### Matching a wanted density among crystals that contain copper

Among 10 crystals that contain copper, I looked for a density of 10.020 g/cm³ to within 0.200 g/cm³, calculating one candidate at a time with LDA in VASP 6.6.1.

The table gives the mean atomic mass of each candidate, which I knew beforehand:

| candidate | mean atomic mass (u) |
|---|---|
| In2CuGeO6 (P-6m2) | 46.18 |
| ZnCu2SiS4 (I-42m) | 43.60 |
| AlCuO2 (P4mm) | 30.63 |
| CuScO2 (P6_3/mmc) | 35.12 |
| NbCu2BrN2 (P-6m2) | 54.65 |
| InCuPd (P3m1) | 94.93 |
| Al2CoCu (P4/mmm) | 44.11 |
| Al4CuRh (I422) | 45.73 |
| GaCuO2 (P3m1) | 41.32 |
| InCoCu (P3m1) | 79.10 |

To pick the next candidate, I leaned on a pattern seen in earlier results for crystals that contain copper: where the mean atomic mass is higher, the density is mostly higher as well. First up is GaCuO2, with a density of 5.991 g/cm³. The result is below the target, so I picked InCoCu, whose mean atomic mass is higher at 79.10 u. It gives 9.942 g/cm³. With this, the search is over: this crystal is the one I was after.